I search 9 crystals that contain sulfur for a bulk modulus of 115 GPa ± 1 GPa, calculating one candidate after another with WC in SIESTA 5.4.2.

Known volumes per atom from earlier calculations, one per candidate:

```
candidate   structure  volume per atom (Å³)
InTlAg2S4         I-4                24.778
Zn3TeS2         I-4m2                22.415
Zn6Te3Se2S       P31m                24.537
MgZnS2           P3m1                21.422
RbYS2            R-3m                26.600
MgHgS2          P-4m2                24.434
ScS         rock salt                17.095
MgS          wurtzite                23.067
CuInS2          P-4m2                21.113
```

For crystals that contain sulfur, earlier results show volume per atom and bulk modulus mostly moving in opposite directions: a larger volume per atom usually means a lower bulk modulus. I pick candidates accordingly.

1. First, Zn6Te3Se2S: 66 GPa.
2. Since the value falls short, I move to a smaller volume per atom and choose ScS (17.095 Å³). The result is 115 GPa.

It matches the target of 115 GPa, and I stop after two runs.